**Search over biaxial strain in the (100) plane for a given volume per atom of Si6GeC (Cm)**

The aim of this series of runs is to find the biaxial strain in the (100) plane at which the volume per atom of Si6GeC (Cm) reaches 17.733 Å³, within 0.050 Å³. Each run is a PET-MAD-S 1.6 calculation in UPET. The settings available for runs are -3.6, -2.4, -1.2 and 0 %, and each run uses exactly one of them.

The initial run is made at -2.4 % and gives 17.426 Å³. The result up to here was too low. Given that stretching a crystal usually gives it more volume, the appropriate next setting was -1.2 %, and it gave 17.733 Å³. This meets the target of 17.733 Å³ within the tolerance, and the search stopped after two runs in total.